Here is how I searched the 12 crystals that contain titanium for one with a maximum zone-centre phonon frequency without LO shift of 298.35 cm⁻¹, to within 20.00 cm⁻¹. Each maximum zone-centre phonon frequency without LO shift was calculated separately with PBEsol in Quantum ESPRESSO.

Each candidate's bulk modulus was already available from earlier calculations, and the table below lists them.

```
candidate     structure  bulk modulus (GPa)
TiTa2CN2          P-6m2              311.68
Ti3Cu             Pm-3n              133.64
ZrHfTi2N4          P4mm              273.94
Ti2VCN2          I4/mmm              303.35
TiVC2            P4/mmm              296.41
TiSi2SnO8         I-4m2              222.15
TiNb2C3            Immm              303.95
Ti2TaSi6           C222              169.63
HfTi2CN2         I4/mmm              276.18
TiAl6W             Cmmm              135.27
ZrTi2NbN4          P4mm              292.11
TiIrSb     half-Heusler              172.79
```

In earlier results for crystals that contain titanium, the ones with a higher bulk modulus mostly have a higher maximum zone-centre phonon frequency without LO shift too, so I picked candidates with that in mind.

The search began with TiVC2, at 694.01 cm⁻¹. Being too high, the result pointed to a crystal with a lower bulk modulus. That was Ti2TaSi6, at 169.63 GPa, with a result of 407.53 cm⁻¹. To bring the value down, the next candidate needed a lower bulk modulus, so I took TiAl6W (135.27 GPa), which gave 403.58 cm⁻¹. That is too high, so next I took a crystal with a lower bulk modulus: Ti3Cu, whose bulk modulus is 133.64 GPa. It gave 299.62 cm⁻¹. That makes this crystal the one being looked for, and the search stops here.